Out of 15 crystals of space group Pm, the aim was to find one with a band gap of 3.39 eV, allowing 0.10 eV. Candidates were calculated one after another with PBE in SIESTA 5.4.2. We took the crystal structures as previously relaxed with PBEsol. Before any runs were made, the mean atomic mass of every candidate was available, and the table listed it.

| candidate | mean atomic mass (u) |
|---|---|
| Li2H2SO | 10.7 |
| Ge5SnN8 | 42.4 |
| ZrCu2PbSe4 | 92.7 |
| V3Ni4Si | 52.0 |
| BaTi2PbO6 | 53.6 |
| AlGa3AsN3 | 44.1 |
| Co2CuAg2Ir7 | 145.2 |
| Ta3Nb5N8 | 70.0 |
| K2H2SO | 21.4 |
| Si5GeN8 | 23.2 |
| Pd3PtSi2Ge2 | 89.5 |
| MgCdCu4Si2Se8 | 67.4 |
| Ge2SiN4 | 32.8 |
| AlGa3As3N | 59.4 |
| HfTi2IrSi4 | 72.3 |

Among crystals of space group Pm, earlier results showed that the band gap was mostly smaller where the mean atomic mass was higher. The search followed this trend.

A first run was made for V3Ni4Si, giving 0.00 eV. Since the value was below the target, the search moved to a lower mean atomic mass with Li2H2SO, at 10.7 u, which gave 3.44 eV. This crystal met the target within the tolerance, and the search ended after two runs.